## Biaxial strain in the (010) plane as a means of setting the density of Ta2PdSe4S2 (C2/m)

This page records a search for the biaxial strain in the (010) plane that brings the density of Ta2PdSe4S2 (C2/m) to 7.74 g/cm³ (tolerance 0.02 g/cm³), using PBE+D3(BJ) as implemented in VASP. Calculations are available only at -1, 0, +1 and +2 %.

At 0 %, the initial calculation yields 7.61 g/cm³.

So far the value is too low. It is known that stretching a crystal usually lowers its density. The search therefore continues with -1 %, and the result is 7.74 g/cm³.

The result is within the tolerance, so no further runs are needed. The search required two runs in total.